The question here is which thickness of a film with (10-10) faces brings the mean nearest-neighbour distance of InN (wurtzite) to 2.1339 Å, within 0.0030 Å. I ran PBE in VASP to find it. The available runs cover 6.2, 9.3, 12.4 and 15.5 Å and nothing in between.

Starting at 15.5 Å, I obtain 2.1447 Å.

My first run used a setting at one end of the available range, and the value came out too high. That left only the settings on one side. I ran 9.3 Å next, and it gave 2.1187 Å.

The runs at 9.3 Å and 15.5 Å bracket the target. Next is 12.4 Å, between the two: 2.1346 Å.

This result meets the target within the tolerance, and three runs were enough.

Below is the full set of runs mentioned above, from first to last.

```
thickness (Å)  mean nearest-neighbour distance (Å)
15.5                                        2.1447
9.3                                         2.1187
12.4                                        2.1346
```